At what biaxial strain in the (001) plane does HfSiC2 (P-4m2) reach a volume per atom of 13.253 Å³, within 0.020 Å³? To find out, I run calculations with vdW-DF-C09 in SIESTA. The setup allows runs at -0.75, 0, +0.75 and +1.5 %, with no settings in between or beyond these.

The first run, at 0 %, gives 13.162 Å³. The value so far is too low. Since stretching a crystal usually gives it more volume, the next run moves to +0.75 %, which gives 13.267 Å³. With this result inside the tolerance, the search is complete after two runs.